Which of these 13 crystals of space group Cmcm comes to a density of 6.9 g/cm³ within 0.7 g/cm³? Candidates are taken one at a time, with LDA calculations in the unnamed plane-wave code. Below, for each candidate, is its mean atomic mass, which is known beforehand.

| candidate | mean atomic mass (u) |
|---|---|
| Pt | 195 |
| KHCO2 | 17 |
| Al2O3 | 20 |
| TiB | 29 |
| HfSi2 | 78 |
| ZrSi2 | 49 |
| Ir | 192 |
| Ge | 73 |
| YSi | 58 |
| Cu | 64 |
| TiSi2 | 35 |
| Ga2O3 | 37 |
| AlWB | 74 |

For crystals of space group Cmcm, earlier data show a higher density mostly accompanying a higher mean atomic mass. That trend informs which candidate comes next. Starting with YSi: 4.7 g/cm³. As the result is below the target, the next candidate should have a higher mean atomic mass. HfSi2, at 78 u, comes out at 8.4 g/cm³. Linear estimate from the last two results: a mean atomic mass of about 70 u. The closest remaining candidate is Ge, at 73 u, which gives 6.7 g/cm³. This crystal is the one sought, and the search ends.